One of 9 crystals of three elements is wanted with a minimum direct gap of 1.551 eV, within 0.100 eV. Candidates are calculated one at a time with HSE06@PBE, using GPAW 26.7.0. The structures themselves were not optimized in this step but had already been relaxed with PBEsol.

The table below lists the mean atomic mass of each candidate, which is already known.

```
candidate,structure,mean atomic mass (u)
Sn2Sb2O7,Fd-3m,53.90
ZnSnN2,R-3m,53.03
Al2InN3,Cmc2_1,35.13
HfSO,P2_13,75.52
In2AsP,F-43m,83.88
Zn8SeS7,P3m1,51.65
Cs2PdC2,P-3m1,79.25
Mg3Te2Se,P-3m1,67.85
ZnSiN2,Pna2_1,30.37
```

In earlier calculations on crystals of three elements, a higher mean atomic mass has mostly been accompanied by a smaller minimum direct gap, which gives the search a sensible direction.

The first candidate is ZnSiN2, and its minimum direct gap comes out at 5.216 eV. That is too high, so the next candidate should have a higher mean atomic mass: Cs2PdC2, with 79.25 u. It gives 2.753 eV. Being too high, the result points towards a higher mean atomic mass, so In2AsP is tried next. Its mean atomic mass is 83.88 u, and it yields 0.803 eV. The search closes here with nothing found. The results so far, read together with the rule that guided each choice, place the wanted mean atomic mass between 79.25 u and 83.88 u. No candidate left to try lies in that range, and the closest any result came was In2AsP's 0.803 eV.